To find the shear strain between [0001] and [1-100] at which NbMoN2 (P-6m2) has a mean nearest-neighbour distance of 2.18 Å, within 0.01 Å, a series of PBE calculations was run in VASP. Only the settings 0, +2.25, +4.5 and +6.75 % were available for the runs.

We start at +6.75 %, where the calculation yields 2.15 Å. The opening run sat at one end of the available settings, and the value it produced was too low. The remaining candidates all lie on one side, so +4.5 % comes next. Its result is 2.16 Å.

According to a straight line through the previous two runs, the target lies at about 0.0 %. At 0 %, the setting closest to this, the calculation gives 2.20 Å. From the last two runs, a linear estimate puts the target at about +2.2 %. The closest setting available is +2.25 %, and there the result is 2.18 Å. The result lies within the tolerance, and the search is complete after four runs.